This brief looks among 13 point defects in crystals that contain aluminium for one with a substitution energy of 5.48 eV, with a tolerance of 0.20 eV. Runs use PBEsol in the unnamed plane-wave code, one candidate at a time. Earlier calculations supply the following distances to the site's neighbours for the candidates.

| candidate | crystal structure | defect | mean distance to neighbours (Å) |
|---|---|---|---|
| Al4Ga2Sb5As | P3m1 | Pb-doped, cell of 48 atoms | 2.8975 |
| Al2GaIn3N6 | Cm | As-doped, cell of 48 atoms | 2.3788 |
| AlPO4 | I-4 | Ge-doped, cell of 30 atoms | 1.9284 |
| AlRu | CsCl type | Sn-doped, cell of 32 atoms | 2.7573 |
| Al3GaO6 | R3 | Cd-doped, cell of 40 atoms | 2.1807 |
| Al6InSb7 | R3m | Ga-doped, cell of 56 atoms | 2.6363 |
| ScAlN2 | C2/m | S-doped, cell of 48 atoms | 2.3521 |
| NbAlO4 | Pbcn | Cl-doped, cell of 48 atoms | 2.3574 |
| Al2Ru | Fddd | Ga-doped, cell of 48 atoms | 2.6440 |
| Ta2NbAl12W | Pmmm | Cd-doped, cell of 32 atoms | 2.8456 |
| Al3Cu | P4/mmm | Sn-doped, cell of 32 atoms | 2.9347 |
| TiAl3 | Cu3Au type | Ga-doped, cell of 64 atoms | 2.7905 |
| CaAl2Ni3 | P6/mmm | Zr-doped, cell of 36 atoms | 3.0662 |

For point defects in crystals that contain aluminium, earlier results show distance to the site's neighbours and substitution energy mostly moving in opposite directions: a larger distance to the site's neighbours usually means a lower substitution energy. I pick candidates accordingly. I start with Ga-doped Al2Ru, which gives 0.33 eV. That is too low, so I turn to a crystal with a smaller distance to the site's neighbours: Ge-doped AlPO4, at 1.9284 Å. It gives 5.98 eV. Above the target, so the next candidate should have a larger distance to the site's neighbours. Cd-doped Al3GaO6, at 2.1807 Å, gives 4.56 eV. Outcome: no match. By my results and the rule guiding the search, the wanted distance to the site's neighbours lies between 1.9284 Å and 2.1807 Å. None of the candidates I have not yet tried falls inside those bounds. The closest was Ge-doped AlPO4, at 5.98 eV.